Identifying a crystal with a given effective electron mass among crystals that contain oxygen

Among 16 crystals that contain oxygen, the crystal with an effective electron mass of 0.81 mₑ, within 0.03 mₑ, was searched for by calculating candidates individually with SCAN in VASP. The structures were not relaxed in this step but had already been optimised with PBEsol. The minimum direct gap of each candidate, as obtained in earlier calculations, appears in the table below.

| candidate | structure | minimum direct gap (eV) |
|---|---|---|
| SrHfCO | P3m1 | 2.0 |
| ZrHf2Pb3O9 | Amm2 | 3.2 |
| Al2O3 | C2/m | 5.7 |
| KLaSn2O6 | P4/mmm | 2.7 |
| Mg2SiO4 | P-3m1 | 5.5 |
| TlAgGe2O6 | R-3 | 0.7 |
| La2Zr2O7 | Fd-3m | 4.4 |
| ZrO2 | fluorite | 4.3 |
| GaIn3O6 | R3 | 2.1 |
| ZrSn2Pb3O9 | Amm2 | 3.3 |
| Si2GeSnO8 | Pmmm | 3.0 |
| YAlO3 | Cm | 4.3 |
| HfGeO4 | Pmmn | 1.6 |
| Y2ZrO5 | C2/c | 5.0 |
| TiO2 | fluorite | 2.3 |
| ScNbPb2O6 | Fm-3m | 2.9 |

The selection relied on a trend seen in earlier results for crystals that contain oxygen, in which a larger minimum direct gap usually accompanies a larger effective electron mass.

The initial candidate was Si2GeSnO8, whose effective electron mass came out at 0.31 mₑ. To raise the value, a candidate with a larger minimum direct gap was selected. La2Zr2O7, with 4.4 eV, gave 1.05 mₑ. The result lies above the target. The next candidate, ZrHf2Pb3O9, has a smaller minimum direct gap (3.2 eV) and gave 0.34 mₑ. With the result below the target, the search moved to ZrO2, whose minimum direct gap is larger at 4.3 eV, and obtained 0.83 mₑ. As the value lies within the tolerance, this is the crystal sought, found after four runs.